Which of 10 crystals of space group I-42m has a formation energy of -3.22 eV/atom, within 0.10 eV/atom? We calculate the formation energy with PBE in VASP 6.6.1, one candidate at a time. The following table collects the mean nearest-neighbour distance of the candidates, as earlier calculations give it.

| candidate | mean nearest-neighbour distance (Å) |
|---|---|
| Rb3NbSe4 | 2.7973 |
| Zn2InCuSe4 | 2.4788 |
| CdCu2SiTe4 | 2.6220 |
| BaCaHf2O6 | 2.2022 |
| Zn2InAuSe4 | 2.5371 |
| SrCaRu2O6 | 2.0974 |
| LaLuSc2O6 | 2.1320 |
| Zn2InAgSe4 | 2.5395 |
| ZrAu4S4 | 2.5223 |
| Zr2HfSiO8 | 1.8995 |

Earlier results for crystals of space group I-42m guide the search. In these crystals, the formation energy is mostly higher when the mean nearest-neighbour distance is larger.

1. A first calculation for SrCaRu2O6 yields -1.80 eV/atom.
2. A smaller mean nearest-neighbour distance should bring the value down, so we try Zr2HfSiO8 (1.8995 Å) and find -3.28 eV/atom.

This crystal is therefore the one the search looks for.